Goal of this workflow: a mean nearest-neighbour distance of 2.392 Å (within 0.002 Å) for CuBiSeO (P4/nmm), reached by adjusting the pressure. Each run is an r2SCAN calculation in VASP 6.6.1. Calculations are possible at 0, 2.5, 5, 7.5 and 10 GPa, and at no other settings.

The first run, at 0 GPa, gives 2.417 Å. Running 2.5 GPa next gives 2.403 Å. This setting was chosen because the value was too high and pressure usually brings the atoms closer together.

The last two results, joined by a straight line, point to about 4.5 GPa. Running at the nearest available setting, 5 GPa, gives 2.391 Å. That is close enough to 2.392 Å, and the search ends after three runs.